It is to be determined at which biaxial strain in the (001) plane the maximum zone-centre phonon frequency without LO shift of AgF (CsCl type) reaches 150 cm⁻¹, within 1 cm⁻¹. This is answered by calculations with PBEsol in VASP 6.6.1. Calculations can be performed only at -2, -1, 0, +1 and +2 %.

At 0 %, a value of 155 cm⁻¹ is obtained in the first run. With the value too high and the direction unknown, the next run is placed at +2 %, where 149 cm⁻¹ is found. This result is accepted as within the tolerance, and the search is concluded. For a result of exactly 150 cm⁻¹, interpolation between the runs gives a setting of approximately +1.67 %.